Which of 16 crystals that contain niobium has a shear modulus of 58.0 GPa, within 6.0 GPa? The shear modulus was calculated for one candidate at a time with PET-OMat-S in UPET 0.3.1.

The following table lists the formation energy of each candidate, taken from earlier calculations.

| candidate | structure | formation energy (eV/atom) |
|---|---|---|
| NbWMo2Si2C2 | P3m1 | -0.154 |
| NbFeP | half-Heusler | -0.669 |
| TaNbSi2 | P4/mmm | -0.136 |
| Nb2CuRu | P4/mmm | -0.005 |
| Ti3NbCo8 | P-4m2 | -0.273 |
| ScNbGa2 | P4/mmm | -0.398 |
| NbMnSn2 | P2_1 | 0.063 |
| Zr2Nb3N5 | I4/mmm | -1.274 |
| HfNb2WN4 | P2/m | -0.879 |
| ZrTiNb2B8 | Cmmm | -0.859 |
| TiNb6N7 | R-3m | -1.028 |
| Nb2Cr2C3 | I4/mmm | -0.093 |
| ZrTa2Nb2WN6 | P-6 | -1.061 |
| Ta2NbCN2 | P3m1 | -0.920 |
| Ti3NbN4 | P4/mmm | -1.554 |
| NbCrMo2C2 | P3m1 | -0.191 |

Earlier results for crystals that contain niobium show that those with a higher formation energy mostly have a lower shear modulus. This tendency guides the choice of the next candidate.

For Ta2NbCN2, the first candidate, the calculated shear modulus is 192.0 GPa. To lower the result, a candidate with a higher formation energy is needed. Nb2CuRu, at -0.005 eV/atom, gives 55.9 GPa. Since the value is within the tolerance, this crystal is identified as the one sought, and no further candidates need to be examined.